The volume per atom of Lu (hcp) as a function of pressure

Using PBEsol in GPAW, we search for the pressure that gives Lu (hcp) a volume per atom of 25.607 Å³, within a tolerance of 0.200 Å³. Keep in mind that the runs are limited to 0, 2, 4 and 8 GPa.

A first run at 0 GPa comes out at 27.521 Å³. So far the result is too high. We know that pressure lowers the volume per atom. That points us to 4 GPa, and this run gives 25.674 Å³. That is within the tolerance, so the search ends here after two runs.